At which strain along [001] under uniaxial stress does the transverse strain of Na3Ag2F5 (Immm) reach 0.73 %, within 0.08 %? We answer this with a series of PBE calculations in VASP 6.6.1. Runs were possible at -2, -1, +1 and +2 % and at no other settings, which limits the question to these points.

The search opens with a run at +2 %, which gives -0.74 %. The value so far was too low. Because a crystal that is stretched in one direction usually shrinks across it, the next run used -1 %, which gave 0.38 %. Following a linear estimate of about -1.9 % from the last two runs, we take the closest available setting, -2 %, which gives 0.77 %. This meets the target of 0.73 % within the tolerance, and the search stops.